The aim here is a density of 6.35 g/cm³ for GaInCu2O4 (C2/m), accurate to 0.01 g/cm³, and the setting to vary is the strain along [001] under uniaxial stress. All runs use r2SCAN in the unnamed plane-wave code. The calculations are limited to a fixed set of settings, namely -2, -1, 0, +1 and +2 %, and no values in between are available.

We begin at +1 % and obtain 6.32 g/cm³.

The value so far is too low. Since stretching a crystal usually lowers its density, the next setting should lie on the side this indicates, and so we take 0 %, which gives 6.35 g/cm³.

That meets the tolerance, and we can stop after two runs.